**Ge2C3 (R3m): lattice parameter c controlled by pressure**

For Ge2C3 (R3m), the pressure is sought at which the lattice parameter c equals 46.85 Å within 0.10 Å. All runs use GFN1-xTB in tblite. Of all possible settings, only 0, 2, 4, 6 and 8 GPa are covered by calculations.

At 0 GPa, the starting point, the result is 49.04 Å. The value so far is too high. Since pressure usually shortens the lattice parameters, the next setting is 4 GPa, on the side this points to. It gives 47.51 Å. The last two runs, joined by a straight line, point to roughly 5.7 GPa. 6 GPa is the closest setting available and yields 47.12 Å. On a straight line through the previous two results the target falls at about 7.4 GPa. Running at 8 GPa, the nearest setting, gives 46.80 Å. The search is complete after four runs, since the result lies within the tolerance.